Tuning the lattice parameter c of NiRuSi4 (R-3m) by pressure

For NiRuSi4 (R-3m), the pressure is varied until the lattice parameter c is 19.301 Å within 0.010 Å. All runs use r2SCAN in VASP 6.6.1. No settings other than 0, 3, 6 and 9 GPa are available for runs.

The search starts at 0 GPa, with a result of 19.394 Å. The current value is too high. It is known that pressure usually shortens the lattice parameters. The next setting is therefore 6 GPa, giving 19.210 Å.

A linear estimate through the last two results gives about 3.0 GPa. Nearest available is 3 GPa: 19.298 Å. This meets the target within the tolerance. The search ends after three runs.

For reference, the complete sequence of runs is tabulated below.

| pressure (GPa) | c (Å) |
|---|---|
| 0 | 19.394 |
| 6 | 19.210 |
| 3 | 19.298 |